**Search for a chosen Debye temperature among crystals that contain indium**

A Debye temperature of 402 K, within 9 K, is sought among 9 crystals that contain indium. Candidates are calculated one after another with PET-OMAD-S in UPET 0.3.1. For each candidate, the volume per atom was calculated earlier. These values appear below.

\begin{tabular}{lrr}
\hline
candidate & structure & volume per atom (Å³) \\
\hline
Al3In2As5 & R3m & 24.946 \\
Y2ScInN4 & P4mm & 13.151 \\
AlGaIn4N6 & Cm & 13.881 \\
Al7InSb2As2P4 & Cm & 23.636 \\
Li2AlInSe4 & I-4 & 24.319 \\
Ga3In2Sb5 & R3m & 30.934 \\
Ga3In2Sb3N8 & Pm & 14.848 \\
AlGa2In2Sb5 & C222 & 30.987 \\
Al2GaIn2SbAs4 & Cm & 26.063 \\
\hline
\end{tabular}

Earlier results for crystals that contain indium show that those with a larger volume per atom mostly have a lower Debye temperature. This trend guided the choice of candidates.

The search begins with Al2GaIn2SbAs4, which gives 270 K. The value is too low. The search moves to a smaller volume per atom. Ga3In2Sb3N8, with 14.848 Å³, gives 293 K. This falls short of the target. Y2ScInN4 is chosen next, since its volume per atom of 13.151 Å³ is smaller. The result is 585 K. A linear estimate from the last two results gives a volume per atom of about 14.215 Å³. The closest remaining crystal is AlGaIn4N6, at 13.881 Å³. Its result is 450 K. Of the values computed in four runs, the one for AlGaIn4N6 (450 K) came closest. By those results and the search rule, the wanted crystal should have a volume per atom between 13.881 Å³ and 14.848 Å³. No untried candidate falls there, so the search ends without a result.